## A target electron affinity among films that contain gallium

Which of these 9 films that contain gallium has an electron affinity of 4.69 eV, give or take 0.02 eV? We go through them one by one, computing the electron affinity with PBE in the unnamed plane-wave code.

To start with, this is the band gap of each candidate from earlier calculations:

```
candidate           crystal structure    film  band gap (eV)
Al2Ga2AsN3(010)                    Cm   6.8 Å            1.3
Ca4LiGaAs4(010)                    Cm   6.4 Å            0.4
GaAlN2(11-20)                    P3m1   7.9 Å            2.0
Ga2InSbAs2(11-20)                P3m1   4.3 Å            1.3
Al2Ga2Sb3As(11-20)                R3m   6.5 Å            0.2
AlGaInAs3(010)                   Imm2   8.3 Å            1.1
Ga6Sb3AsP2(10-10)                P31m  18.7 Å            0.2
LuGaO3(11-20)                     R3c   5.4 Å            2.5
Al5GaAs6(10-10)                  P31m  18.2 Å            1.3
```

For films that contain gallium, earlier results show that the band gap and the electron affinity mostly move in opposite directions, with a larger band gap going along with a smaller electron affinity, and that guides the search.

Beginning with GaAlN2(11-20), we get an electron affinity of 3.64 eV. The value is too low. The next choice is therefore Al2Ga2Sb3As(11-20), which has a smaller band gap of 0.2 eV, and its result is 4.70 eV. That matches the target of 4.69 eV, so this is the crystal the search was after.